## Selecting among crystals of space group I4_1/a that contain oxygen by maximum zone-centre phonon frequency without LO shift

For 10 crystals of space group I4_1/a that contain oxygen, the maximum zone-centre phonon frequency without LO shift is calculated with PET-OMAD-S in UPET, candidate by candidate, until one reaches 927 cm⁻¹ within 9 cm⁻¹. The table below collects the bulk modulus of all candidates, as obtained in earlier calculations.

```
candidate,bulk modulus (GPa)
BiPO4,143
CaMoO4,81
YAsO4,150
ZrHfO4,182
NiAu2O4,150
HfSiO4,247
InAsO4,151
BaWO4,60
BaMoO4,60
KTcO4,22
```

In crystals of space group I4_1/a that contain oxygen, the maximum zone-centre phonon frequency without LO shift is mostly lower when the bulk modulus is higher, as earlier results show. The search uses this trend to pick candidates.

1. First calculated is NiAu2O4. Its maximum zone-centre phonon frequency without LO shift comes out as 610 cm⁻¹.
2. The result lies below the target. Next is KTcO4, whose bulk modulus of 22 GPa is lower, and the calculation gives 923 cm⁻¹.

The search ends with KTcO4, whose result of 923 cm⁻¹ meets the target.